# Finding a crystal with a chosen density of states near the Fermi level among films that contain lutetium

The aim is to find which of 9 films that contain lutetium has a density of states near the Fermi level of 0.321 states/eV per atom to within 0.060 states/eV per atom. Candidates are taken one at a time and calculated with PBEsol in the unnamed code. For each candidate, the mean nearest-neighbour distance from earlier calculations is listed here.

| candidate | crystal structure | film | mean nearest-neighbour distance (Å) |
|---|---|---|---|
| Th3LuSi2Ge2(010) | – | 12 Å, Lu at the surface | 2.83 |
| LuScSb(101) | – | 7 Å, Lu at the surface | 2.95 |
| LuZrS2(001) | – | 11 Å, Zr at the surface | 2.60 |
| LuNi4P2(001) | P4_2/mnm | 5.3 Å | 2.28 |
| Lu2Hf3B10(11-20) | – | 8 Å, Lu at the surface | 1.98 |
| La2Lu3Sc(11-20) | – | 11 Å, Sc at the surface | 3.34 |
| Ba2LuCu3O6(101) | P4/mmm | 7.2 Å | 2.01 |
| Lu3Hf2(0001) | – | 13 Å, Hf at the surface | 3.16 |
| LaLuSe2(110) | – | 8 Å, Lu at the surface | 2.84 |

In films that contain lutetium, as earlier results show, the density of states near the Fermi level is mostly higher when the mean nearest-neighbour distance is larger. This served as our guide in the search. We start with LuScSb(101), which gives 1.655 states/eV per atom. To bring the value down, we take Lu2Hf3B10(11-20), which has a smaller mean nearest-neighbour distance (1.98 Å). This gives 0.337 states/eV per atom. This is within the tolerance of the target value, so this crystal is the one we wanted and no further candidates need to be checked.